Using PBEsol in VASP 6.6.1, I vary the pressure until the density of SrCaSn2O6 (P4/mmm) is 5.781 g/cm³ to within 0.020 g/cm³. For this, I am restricted to runs at 0, 4, 8 and 12 GPa.

At 12 GPa the result is 6.179 g/cm³.

So far the result is too high. I know that pressure raises the density, so the next setting to try was 8 GPa. It gave 6.059 g/cm³.

The linear estimate from the last two runs is about -1.3 GPa. I used 0 GPa, the closest setting, and got 5.791 g/cm³.

This is within tolerance, so the search ends after three runs.